Calculations with r2SCAN in VASP were run on 10 crystals that contain selenium, one at a time, to find one whose density reached 6.1 g/cm³ within 0.1 g/cm³.

Before the runs, the mean atomic mass of all candidates was available, as follows.

```json
[
  {"candidate": "ZnCd2HgSe4 (Pm)", "mean atomic mass (u)": 100.83},
  {"candidate": "HgSn2Te2Se (I4/mmm)", "mean atomic mass (u)": 128.70},
  {"candidate": "ZnCd2Se3 (I-4m2)", "mean atomic mass (u)": 87.85},
  {"candidate": "Ca2Mg4Se3S3 (P2/c)", "mean atomic mass (u)": 42.54},
  {"candidate": "Zn2PHSe5 (P-1)", "mean atomic mass (u)": 61.96},
  {"candidate": "HfSn3Se4S4 (R3m)", "mean atomic mass (u)": 81.56},
  {"candidate": "CdPb3Se2S2 (I4/mmm)", "mean atomic mass (u)": 119.51},
  {"candidate": "GaIn3Te3Se (Immm)", "mean atomic mass (u)": 109.49},
  {"candidate": "Hg2SeS (Cm)", "mean atomic mass (u)": 128.05},
  {"candidate": "GeSnSe4 (Imma)", "mean atomic mass (u)": 84.54}
]
```

The next candidate was chosen using earlier results for crystals that contain selenium, in which a higher mean atomic mass mostly came with a higher density.

1. A first calculation on Ca2Mg4Se3S3 gave a density of 3.4 g/cm³.
2. Result too low. Moved to a higher mean atomic mass with ZnCd2Se3 (87.85 u): 5.5 g/cm³.
3. Fitting a straight line to the last two results pointed to a mean atomic mass of about 100.80 u. Next was ZnCd2HgSe4, with 100.83 u, the nearest available. Result: 6.1 g/cm³.

The value fell within the tolerance, so the search ended with this crystal.